The following runs, performed with PET-MAD-S 1.6 in UPET 0.3.1, seek the pressure that brings the lattice parameter c of CaZnTeSe (R3m) to 20.2055 Å, with a tolerance of 0.0300 Å. Calculations are available only at the following settings: 0, 1.5, 3 and 6 GPa.

The initial setting is 6 GPa, and the corresponding result is 19.7799 Å. So far the result is too low. It is known that pressure usually shortens the lattice parameters. The search therefore moves to 3 GPa, which yields 20.0458 Å. A linear estimate based on the last two results places the target near 1.2 GPa. The closest setting that can be used is 1.5 GPa, and it yields 20.1974 Å. This value meets the target of 20.2055 Å within the tolerance, which concludes the search.